Pressure as a means to set the lattice parameter a of CuSbSO (R3m)

At which pressure does the lattice parameter a of CuSbSO (R3m) come to 3.860 Å, within 0.004 Å? This is answered with SevenNet-0 in SevenNet. Values can be obtained at 0, 2, 4 and 8 GPa, but not in between.

The first run, at 0 GPa, gives 3.879 Å. So far the value is too high. It is known that pressure usually shortens the lattice parameters. The search therefore moves to 2 GPa, which gives 3.859 Å. With this, the target is reached. Two runs were needed in total.